For SiGe2Pb (P3m1) I look for the pressure that brings the lattice parameter a to 4.1363 Å, give or take 0.0070 Å, using PBEsol in CP2K. The settings available to me are 0, 1.5, 3, 4.5 and 6 GPa, and no others.

The first setting I try is 0 GPa. Result: 4.1923 Å. Pressure usually shortens the lattice parameters. With the current value too high, that points me to 3 GPa, and the run there gives 4.1164 Å. The target is bracketed by 0 GPa and 3 GPa. Next run at 1.5 GPa: 4.1521 Å. I end the search without a match. 4.1363 Å lies between the results for 1.5 GPa and 3 GPa, which are neighbours, yet both miss by more than the tolerance. 1.5 GPa comes nearest with 4.1521 Å. Interpolating linearly between them, I would expect 4.1363 Å at about 2.2 GPa.